## Finding the biaxial strain in the (0001) plane that gives YAl3 (P6_3/mmc) the desired maximum zone-centre phonon frequency without LO shift

Calculations with PBEsol in GPAW 26.7.0 were used to determine at which biaxial strain in the (0001) plane the maximum zone-centre phonon frequency without LO shift of YAl3 (P6_3/mmc) comes to 316.1 cm⁻¹, within 1.0 cm⁻¹. Runs are available at -3.6, -2.4, -1.2 and 0 % and at no other settings, which means the setting in question can only be one of these.

The initial run is made at -1.2 % and gives 325.8 cm⁻¹. As the result is too high and the direction of change is not yet known, the next run is placed at -3.6 %, which yields 311.9 cm⁻¹. A linear estimate from the last two results places the target near -2.9 %. The closest setting available is -2.4 %, where the value is 315.9 cm⁻¹. That is close enough to 316.1 cm⁻¹ to fall within the tolerance, and no further runs were needed.